Pressure as a route to a target mean nearest-neighbour distance in Y2CdSe4 (P3m1)

The aim is to find the pressure at which Y2CdSe4 (P3m1) has a mean nearest-neighbour distance of 2.637 Å, within 0.001 Å. Each run is a revTPSS calculation in VASP 6.6.1. Runs can only be done at 0, 0.5, 1 and 1.5 GPa.

The first setting is 0 GPa, and it gives 2.659 Å. The current result is too high, and pressure usually brings the atoms closer together. The search therefore continues with 1 GPa, which gives 2.644 Å. Drawing a straight line through the last two results puts the target near 1.47 GPa. The next run is at 1.5 GPa, the nearest setting available, and gives 2.637 Å. That lies within the tolerance around the target of 2.637 Å. The search stops here.